To establish the thickness of a film with (110) faces at which the band gap of PbSe (rock salt) equaled 1.108 eV to within 0.060 eV, a series of HSE06@PBE calculations was run in GPAW 26.7.0. The geometries were taken from an earlier relaxation with LDA. Only the settings 4.4, 8.7, 13.1 and 17.4 Å were available for the calculations.

The search began at 4.4 Å, which gave 2.088 eV. With the first result too high at an end of the available range, all remaining candidates lay on a single side. 13.1 Å was tried next and gave 1.146 eV. The target of 1.108 eV was thus met within the tolerance, and no further runs were made.